**Looking through crystals that contain chromium for the right net spin moment per atom**

In this example we search 14 crystals that contain chromium for one with a net spin moment per atom of 0.63 μB, within 0.05 μB. Each candidate's net spin moment per atom is calculated in turn with PBEsol in Quantum ESPRESSO.

Before we begin, it helps to look at the volume per atom of each candidate, known from earlier calculations.

| candidate | structure | volume per atom (Å³) |
|---|---|---|
| V2MnCrO7 | C2 | 11.68 |
| Nb2CrCN2 | Immm | 10.05 |
| LaCrO3 | cubic perovskite | 11.41 |
| CrSb2 | Pnn2 | 21.96 |
| Cr4CdFeS8 | F-43m | 17.89 |
| CrCuS2 | R3m | 15.65 |
| CrPdO2 | C2/m | 10.82 |
| MgCrPBr | Pmm2 | 24.34 |
| CrSb2O6 | P-31m | 11.65 |
| Ti3CrN4 | P4/mmm | 9.10 |
| CrCdFeCo | F-43m | 13.63 |
| CrPb2 | P6_222 | 24.54 |
| CrPtO2 | C2/m | 10.73 |
| Ti2NbVCr2N6 | P3m1 | 9.09 |

For crystals that contain chromium, earlier results suggest that the net spin moment per atom is mostly larger where the volume per atom is larger. This is our guide in choosing the next candidate. The search starts with Nb2CrCN2, for which we obtain 0.33 μB. The result is below the target, so the next candidate should have a larger volume per atom. We choose CrCdFeCo, with 13.63 Å³, and get 1.82 μB. If we draw a straight line through the last two results, the target falls at a volume per atom of roughly 10.77 Å³. The closest remaining candidate is CrPtO2 (10.73 Å³), which gives 0.00 μB. Using a linear estimate from the last two results, the target should lie at a volume per atom of about 11.73 Å³. The nearest candidate left is V2MnCrO7, at 11.68 Å³, which gives 0.82 μB. A straight line through the last two results puts the target at a volume per atom of about 11.46 Å³. Of the crystals left, LaCrO3 comes nearest, with 11.41 Å³, and it gives 0.60 μB. This is close enough, so this crystal is our answer after five runs.